# Finding the biaxial strain in the (100) plane that gives Ti2N (I4_1/amd) a set volume per atom

At which biaxial strain in the (100) plane does the volume per atom of Ti2N (I4_1/amd) come to 12.28 Å³, within 0.01 Å³? We find out with PBEsol in GPAW. Only a fixed set of settings is available: -1.5, -1, -0.5 and 0 %.

The first run, at 0 %, gives 12.37 Å³. Here stretching a crystal usually gives it more volume. Our result is too high, so -0.5 % is the sensible next step. It yields 12.28 Å³. This meets the target of 12.28 Å³. The search ends.